The question is at which biaxial strain in the (001) plane the band gap of Si3GeO8 (P2/m) reaches 3.601 eV, within 0.030 eV. Calculations with PBE in GPAW answer it. Runs are possible only at the following settings: -1, 0, +1 and +2 %.

Run 1: 0 %. Result: 3.402 eV. The value falls short of the target. One result does not fix the direction. A second run at -1 % yields 3.594 eV. This matches the target of 3.601 eV closely enough. The search ends.